Among 10 crystals that contain tellurium, one with a density of 5.8 g/cm³ within 0.1 g/cm³ is sought. PBE calculations in Quantum ESPRESSO 7.5 treat one candidate at a time.

The mean atomic mass is already known for each candidate:

| candidate | structure | mean atomic mass (u) |
|---|---|---|
| NbPtTe2Se2 | P2/m | 117 |
| MgZnTe2 | P-4m2 | 86 |
| BeCd2Hg2Te5 | R3m | 127 |
| ZnGaInTe4 | I-4 | 109 |
| ZnCd2TeSe2 | P3m1 | 96 |
| KLaTeS | R3m | 84 |
| NiTe2 | CdI2 type | 105 |
| AlGaPbTe4 | I222 | 116 |
| CdHg2Te2Se | I-4m2 | 141 |
| Zn3TeSeS | Cm | 72 |

In earlier results for crystals that contain tellurium, those whose mean atomic mass is higher mostly have a higher density. The selection follows this rule, restricted to crystals that contain tellurium.

MgZnTe2 comes first and gives 4.5 g/cm³. Too low: the search moves to a higher mean atomic mass, choosing ZnGaInTe4 (109 u). The result is 5.5 g/cm³. By linear estimate from the last two results, the target lies near a mean atomic mass of 116 u. The closest remaining candidate, AlGaPbTe4 at 116 u, gives 5.9 g/cm³. With this result the crystal meets the target of 5.8 g/cm³, after three runs in all.